Picking one of the crystals that contain silver by its maximum zone-centre phonon frequency without LO shift

We want to find, among 12 crystals that contain silver, one whose maximum zone-centre phonon frequency without LO shift is 172.67 cm⁻¹ to within 7.00 cm⁻¹. Each candidate is calculated in turn with GFN1-xTB in tblite. From previous calculations we already know the mean nearest-neighbour distance of each candidate. These values are listed here.

| candidate | structure | mean nearest-neighbour distance (Å) |
|---|---|---|
| ZnAg6Cl8 | Fm-3m | 2.62 |
| AgI | rock salt | 3.07 |
| Ag3Br2Cl | P-3m1 | 2.86 |
| CuAg3Br4 | R-3m | 2.85 |
| AgBr | rock salt | 2.93 |
| Ag5I4F | I4/mmm | 2.75 |
| AgCl | rock salt | 2.79 |
| Ag2IBr | P4/nmm | 2.91 |
| NaAg3Cl4 | P-43m | 2.56 |
| Ag3IBr2 | P-3m1 | 2.97 |
| CuAg3I4 | R-3m | 3.00 |
| CuAg3Cl4 | R-3m | 2.70 |

Since earlier results for crystals that contain silver show that those with a larger mean nearest-neighbour distance mostly have a lower maximum zone-centre phonon frequency without LO shift, we let the mean nearest-neighbour distance guide which candidate comes next. The first candidate is AgI, and its maximum zone-centre phonon frequency without LO shift comes out as 51.97 cm⁻¹. Below target. A candidate with a smaller mean nearest-neighbour distance is taken: Ag5I4F, mean nearest-neighbour distance = 2.75 Å, giving 168.94 cm⁻¹. That matches the target of 172.67 cm⁻¹ closely enough, and this crystal is the one the search was after.